Ionisation energy of films that contain sulfur: search for a target value

The aim is a crystal among 14 films that contain sulfur whose ionisation energy is 4.76 eV, within 0.06 eV. The ionisation energy is obtained with PBEsol in VASP for one candidate after another. The table lists the band gap of each candidate from earlier calculations.

| candidate | crystal structure | film | band gap (eV) |
|---|---|---|---|
| Ge3Te2S(010) | Cm | 4.0 Å | 0.7 |
| Be3HgSe2S2(11-20) | R3m | 5.5 Å | 1.5 |
| Ga4CdSb4S(11-20) | R3m | 6.4 Å | 0.3 |
| GaInSeS(100) | Pmn2_1 | 3.9 Å | 1.1 |
| KLiZnS2(100) | I-4m2 | 7.8 Å | 2.6 |
| Hg5Se4S(11-20) | R3m | 6.5 Å | 0.7 |
| Pb3TeSeS(100) | I4mm | 6.5 Å | 0.4 |
| CdPbS2(100) | Pmn2_1 | 5.8 Å | 0.8 |
| Mg3Se2S(10-10) | P-3m1 | 9.8 Å | 0.6 |
| MgZn3CdS5(11-20) | R3m | 5.8 Å | 2.5 |
| Al2S3(0001) | R-3c | 5.4 Å | 2.0 |
| BaSeS3(100) | P2_1/m | 21.7 Å | 1.0 |
| MgCdS2(11-20) | R3m | 6.1 Å | 2.4 |
| Pb2P2S7(001) | C2 | 7.3 Å | 2.0 |

The choice among films that contain sulfur is guided by earlier results. Within films that contain sulfur, a larger band gap mostly comes with a higher ionisation energy. A first calculation for Pb2P2S7(001) yields 5.86 eV. Since the value is above the target, Mg3Se2S(10-10) is chosen for its smaller band gap of 0.6 eV. Its result is 4.28 eV. The last two results, joined by a straight line, point to a band gap of about 1.0 eV. BaSeS3(100), at 1.0 eV, is the closest left and gives 4.76 eV. BaSeS3(100) yields 4.76 eV and ends the search after three runs.